This entry seeks the biaxial strain in the (001) plane at which SnPbO3 (Amm2) has a mean nearest-neighbour distance of 2.058 Å. A deviation of 0.001 Å is accepted. The runs use LDA in GPAW 26.7.0. Runs are available only at the following settings: -3.6, -2.4, -1.2 and 0 %.

The search starts at 0 %. The value there is 2.077 Å. It is known that stretching a crystal usually moves its atoms apart. The value reached so far is too high. The next run therefore uses −1.2 %. Its result is 2.073 Å. The trend is right but incomplete. The run at −2.4 %, further along, gives 2.067 Å. A straight line through the last two runs reaches the target at about −4.2 %. The nearest available setting is −3.6 %. It gives 2.058 Å. The tolerance is met. The search is complete after four runs.